We searched 11 crystals of space group Cmm2 for a formation energy of -0.55 eV/atom (within 0.07 eV/atom). The formation energy of each candidate was computed in turn with LDA in GPAW 26.7.0. Earlier calculations give the volume per atom for every candidate, as summarised in the following table.

| candidate | volume per atom (Å³) |
|---|---|
| VCu3Se2S2 | 19.09 |
| SiGeSn2O8 | 10.03 |
| WSiGe2O8 | 9.45 |
| ZrGeSn2O8 | 11.26 |
| ZrSiGe2O8 | 9.63 |
| SiGe2SnO8 | 9.45 |
| TiGeSn2O8 | 10.70 |
| HfGeSn2O8 | 11.22 |
| Si2Ge3Sn2C | 20.75 |
| ZnIn2Se2S2 | 23.89 |
| ZnAl2Se2S2 | 21.05 |

Earlier work on crystals of space group Cmm2 shows that their volume per atom and formation energy mostly rise together: a larger volume per atom tends to mean a higher formation energy. This informs our choice.

The search starts with SiGe2SnO8, which gives -2.24 eV/atom. This is too low, so we turn to a crystal with a larger volume per atom: VCu3Se2S2, whose volume per atom is 19.09 Å³. It gives -0.58 eV/atom. This is within the tolerance of the target value, so this crystal is the one we were looking for, found after two runs.